**Finding a set band gap among crystals that contain nitrogen**

Aim: find which of 8 crystals that contain nitrogen has a band gap of 5.698 eV, within 0.100 eV. The band gap is calculated with HSE06@PBE in GPAW 26.7.0, one candidate at a time. The crystal structures were relaxed beforehand with r2SCAN, a different method.

The mean atomic mass is already known for each candidate:

```
candidate,structure,mean atomic mass (u)
Al5BN6,R3,19.1
AlBN2,Pmc2_1,16.5
GaAl3N4,Cm,25.8
Mg3Si2Ge2SnN8,P1,31.6
Ga3AlN4,Cm,36.5
ZnH8Br2N4,C2/m,19.3
La2Lu2N3F3,Pm,72.7
InBN2,P-4m2,38.4
```

Among crystals that contain nitrogen, a higher mean atomic mass mostly goes with a smaller band gap, according to earlier results. We use this to choose the next candidate.

First candidate: Al5BN6. Its band gap comes out at 5.873 eV. The result is too high. Next is a crystal with a higher mean atomic mass: ZnH8Br2N4, with 19.3 u. It gives 5.703 eV. This crystal meets the target. The search is complete.